# Which of the crystals that contain silicon has the wanted minimum direct gap

We search 10 crystals that contain silicon for a minimum direct gap of 6.2 eV, with a tolerance of 0.2 eV. Candidates are calculated one by one using rSCAN in GPAW 26.7.0. These calculations start from structures relaxed with PBE.

Each candidate's mean atomic mass is already available. The table lists it.

| candidate | mean atomic mass (u) |
|---|---|
| SiO2 (P4_12_12) | 20.0 |
| ZrSiO4 (Cmmm) | 30.6 |
| SiC (R-3m) | 20.0 |
| HfSiGe2O8 (C2) | 40.0 |
| SiO2 (I4_1/amd) | 20.0 |
| MgSiO3 (C2/c) | 20.1 |
| MgGa2SiO6 (P-6m2) | 28.8 |
| TiSi2C3 (P6_3mc) | 23.3 |
| Si2Sn (C2/m) | 58.3 |
| Si4Ge (C2/m) | 37.0 |

Earlier results for crystals that contain silicon show that those with a higher mean atomic mass mostly have a smaller minimum direct gap. This guides the choice of the next candidate.

The search begins with MgSiO3, which gives 5.4 eV.

We need a higher value and therefore a lower mean atomic mass. The next candidate, SiO2 (P4_12_12) (20.0 u), yields 6.2 eV.

This is the crystal the search was looking for.